### Density across crystals that contain nitrogen

Search among 10 crystals that contain nitrogen for one with a density of 6.355 g/cm³, with a tolerance of 0.100 g/cm³. The density of each candidate is calculated in turn, with PET-MAD-S 1.6+D3(BJ) in UPET.

The mean atomic mass of each candidate is already known and is listed below.

```
candidate,mean atomic mass (u)
YSc4N5 (I4/m),33.88
Sc2In2N3F3 (C2),41.86
GaN (zinc blende),41.87
GaB5PN5 (Cm),18.73
Al2Ga3InN6 (P1),38.50
HfSi2N4 (P2_1/m),41.53
Al2B4SbN5 (Amm2),24.08
AlB5Sb3N3 (C2),40.69
Ba2Hf2N3F3 (P-4m2),73.07
YScInN3 (Pmmm),48.45
```

Guiding the choice: in earlier results for crystals that contain nitrogen, those with a higher mean atomic mass mostly had a higher density.

A first calculation on Sc2In2N3F3 returns 5.161 g/cm³. Too low. Next is YScInN3, which has a higher mean atomic mass (48.45 u), giving 6.296 g/cm³. That matches the target within tolerance, and the search ends with this crystal.